The question is which of 15 crystals of space group P3m1 that contain selenium has a maximum zone-centre phonon frequency without LO shift of 164.66 cm⁻¹, within 7.00 cm⁻¹. The maximum zone-centre phonon frequency without LO shift is calculated for one candidate at a time with MACE-MPA-0+D3(BJ) in MACE 0.3.16.

Below are the candidates together with their mean atomic mass, which is known already.

| candidate | mean atomic mass (u) |
|---|---|
| Zn3Cd3Se5S | 80.02 |
| ZrHf2Se5S | 97.24 |
| Ga4TeSe2S | 74.56 |
| Al3Ga5Se8 | 66.33 |
| Mg2Zn4Te3Se3 | 77.49 |
| CdPbTeSe | 131.55 |
| Bi2TeSe | 156.13 |
| Zn5CdSe2S4 | 60.46 |
| Zn3Hg3SeS5 | 86.43 |
| In8Se7S | 93.96 |
| Ga2Tl2TeSe3 | 114.09 |
| Zr2TiSe3S3 | 62.60 |
| AlAgSe2 | 73.20 |
| K2NaNb3Se9 | 72.71 |
| ZrTiSe2S2 | 60.19 |

Since earlier results for crystals of space group P3m1 that contain selenium show that a higher mean atomic mass mostly comes with a lower maximum zone-centre phonon frequency without LO shift, that relation is used to decide which candidate to try. The search begins with ZrHf2Se5S, for which the maximum zone-centre phonon frequency without LO shift is 302.97 cm⁻¹. As the result lies above the target, the search continues with Bi2TeSe, where the mean atomic mass is higher at 156.13 u, and obtains 167.19 cm⁻¹. This is the one we were after, which ends the search after two runs.